## LiSn2BiO6 (R3): pressure required for a target band gap

The question is at which pressure the band gap of LiSn2BiO6 (R3) reaches 2.11 eV, within 0.01 eV. Calculations with PBEsol in VASP 6.6.1 answer it. No settings other than 0, 2, 4, 6 and 8 GPa were accessible to the calculations.

The first run, at 0 GPa, gives 1.98 eV. The value from the first run, made at an extreme setting, lies below the target. With the search thus confined to one side, 2 GPa follows and gives 2.05 eV. By a linear estimate from the last two runs, the target lies at about 3.7 GPa. The nearest setting, 4 GPa, yields 2.12 eV. This is close enough to the target, and three runs suffice.

All runs are collected in the table below, in chronological order.

| pressure (GPa) | band gap (eV) |
|---|---|
| 0 | 1.98 |
| 2 | 2.05 |
| 4 | 2.12 |